Our target is a volume per atom of 11.23 Å³ for NbWO4 (Cmmm), with a tolerance of 0.02 Å³. The quantity to vary is the biaxial strain in the (001) plane. Calculations are done with AM05 in SIESTA. The allowed settings are -0.8, 0, +0.8 and +1.6 %, and no others.

Step 1: run at 0 %. The value is 11.34 Å³. Physics helps here: stretching a crystal usually gives it more volume. The current value is too high. So we move to −0.8 %. Its result is 11.24 Å³. This is within the tolerance. The search ends here.